The goal is a minimum direct gap of 5.33 eV for Al3InO6 (R3), within 0.02 eV, by adjusting the biaxial strain in the (11-20) plane. The runs below were done with HSE06@PBE in GPAW. The atomic positions and cell shapes were taken from a prior PBEsol relaxation. Of all the settings one might want, only -1.5, 0, +1.5 and +3 % can actually be computed.

Starting at 0 %, the calculation gives 5.51 eV.

That is too high, and from one run alone it is not clear which way to go, so a second run is made at +3 %. It gives 5.13 eV.

Fitting a straight line to the last two runs gives roughly +1.4 %. Taking the nearest available setting, +1.5 %, the result is 5.33 eV.

That counts as a match for the target, and the search is finished after three runs.

For reference, the table below lists every run from above in the order they were run.

\begin{tabular}{lr}
\hline
strain (\%) & minimum direct gap (eV) \\
\hline
0 & 5.51 \\
3 & 5.13 \\
1.5 & 5.33 \\
\hline
\end{tabular}